To find the strain along [0001] under uniaxial stress at which B2SbAs (R3m) attains a volume per atom of 15.52 Å³, within 0.04 Å³, we performed a series of LDA calculations with CP2K 2026.2. Since runs are possible only at -3, -1.5, 0, +1.5 and +3 %, the answer is restricted to these values.

At 0 %, the initial run gives 15.36 Å³.
It is known that stretching a crystal usually gives it more volume. As the current result was too low, this pointed to +3 % as the next setting, and the run there gave 15.73 Å³.
A straight line through the last two results reaches the target at about +1.3 %. The nearest available setting is +1.5 %, which gives 15.54 Å³.
This value lies within the tolerance, so the search was complete after three runs.